HfS2 (R-3m): dependence of the density on share of Hf replaced by Zr

The aim is to find the share of Hf replaced by Zr at which the density of HfS2 (R-3m) equals 5.857 g/cm³ to within 0.100 g/cm³. Calculations were performed with r2SCAN+D3(BJ) in VASP 6.6.1. The computed settings are restricted to 0, 25, 50, 75 and 100 %.

A first run was made at 50 %. It gives 4.800 g/cm³.

As the value is below the target and its dependence on the setting is not yet known, a further run was made at 25 %, yielding 5.358 g/cm³.

The last two results, connected by a straight line, meet the target at about 3 %. At 0 %, the closest available setting, the result is 5.923 g/cm³.

With this result inside the tolerance, the search is complete. It required three runs.